Aim: find the biaxial strain in the (0001) plane at which Al4In3As4P3 (R3m) has an in-plane stress of −1.1 GPa, within 0.2 GPa. Method: PET-OMAD-S+D3(BJ), run in UPET. Calculations are limited to -1.6, -0.8, +0.8 and +1.6 %.

A first run is made at +0.8 %. It gives 1.1 GPa. −1.6 % is tried next because the value so far is too high and more stretching needs more tensile stress. The result is −2.4 GPa. On a linear estimate the target lies at about −0.71 %. The nearest setting that can be used is −0.8 %. It gives −1.2 GPa. That meets the target of −1.1 GPa within the tolerance, so no further runs are needed.